The question is which of 10 crystals of space group Cm that contain nitrogen has a volume per atom of 12.5 Å³, within 0.2 Å³. The volume per atom is calculated for one candidate at a time with SevenNet-0+D3(BJ) in SevenNet 0.13.0.

The table below lists the mean atomic mass, already known, for each candidate.

| candidate | mean atomic mass (u) |
|---|---|
| Y3AlGaIn3N8 | 51 |
| AlIn2PN2 | 53 |
| Ga3AlN4 | 37 |
| Y3Al2In3N8 | 49 |
| AlB5AsN5 | 19 |
| Al2In4AsPN4 | 56 |
| Al2GaB3N6 | 20 |
| YSc4InN6 | 39 |
| YSc4AlN6 | 32 |
| YSc4GaN6 | 35 |

In earlier results for crystals of space group Cm that contain nitrogen, the volume per atom is mostly larger where the mean atomic mass is higher. This is used to choose the next candidate. For AlIn2PN2, the first candidate, the volume per atom comes out as 16.9 Å³. Too high. Next comes YSc4AlN6, whose mean atomic mass is lower, at 32 u, and its result is 11.3 Å³. With the result too low, Ga3AlN4 is chosen for its higher mean atomic mass of 37 u. It yields 11.2 Å³. Contrary to expectation, the value for Ga3AlN4 is further from the target, showing that the mean atomic mass is not the only factor. The search continues from here. Since the result is below the target, the next candidate has a higher mean atomic mass. The choice is YSc4InN6 (39 u), which gives 12.0 Å³. This is too low, so a crystal with a higher mean atomic mass is next: Y3Al2In3N8, with 49 u. It gives 12.3 Å³. This crystal is the one the search was looking for, found after five runs.